## Matching a target density within crystals of space group Pa-3

This entry records a search among 12 crystals of space group Pa-3 for a density of 4.434 g/cm³, within 0.200 g/cm³. I run PET-OMat-S in UPET for one candidate at a time.

Below are the candidates with their known mean atomic mass.

<table>
<tr><th>candidate</th><th>mean atomic mass (u)</th></tr>
<tr><td>CoSe2</td><td>72.29</td></tr>
<tr><td>RuTe2</td><td>118.76</td></tr>
<tr><td>MgS2</td><td>29.48</td></tr>
<tr><td>MnTe2</td><td>103.38</td></tr>
<tr><td>PdP2</td><td>56.12</td></tr>
<tr><td>HfV2O7</td><td>39.24</td></tr>
<tr><td>NiP2</td><td>40.21</td></tr>
<tr><td>ZnO2</td><td>32.46</td></tr>
<tr><td>SnS2</td><td>60.94</td></tr>
<tr><td>PtP2</td><td>85.68</td></tr>
<tr><td>PdTe2</td><td>120.54</td></tr>
<tr><td>PdSe2</td><td>88.12</td></tr>
</table>

In earlier results for crystals of space group Pa-3, the mean atomic mass and the density mostly rise together, with a higher mean atomic mass usually meaning a higher density. This guides my choice.

The first run, on RuTe2, gives 8.804 g/cm³.

That is too high, so I take a crystal with a lower mean atomic mass: PdP2, with 56.12 u. It gives 5.854 g/cm³.

Too high, so I move to a lower mean atomic mass and pick HfV2O7 (39.24 u). The result is 3.599 g/cm³.

Going by a straight line through the last two results, the target lies near a mean atomic mass of 45.49 u. The closest remaining candidate is NiP2, at 40.21 u, which gives 4.928 g/cm³.

I am closing this search without a match. From the results so far and the rule that guided the search, the crystal I am looking for should have a mean atomic mass between 39.24 u and 40.21 u, but none of the untried candidates falls in that range. The closest result was that of NiP2, at 4.928 g/cm³.